## Progress on finding the pressure that gives AgBr (rock salt) the wanted volume per atom

Using PET-OMat-S in UPET 0.3.1, we searched for the pressure that brings the volume per atom of AgBr (rock salt) to 24.0 Å³, with a tolerance of 0.1 Å³. Our runs are restricted to 0, 1.5, 3 and 6 GPa, which means any answer must come from among these points.

The first run, at 0 GPa, gave 24.9 Å³. The value obtained so far was too high, and since pressure lowers the volume per atom, the search moved to 3 GPa, which gave 23.3 Å³. A linear estimate from the latest two points places the target at roughly 1.7 GPa, and the run at the nearest setting, 1.5 GPa, returned 24.0 Å³. That is close enough to the target of 24.0 Å³, and no further runs were needed.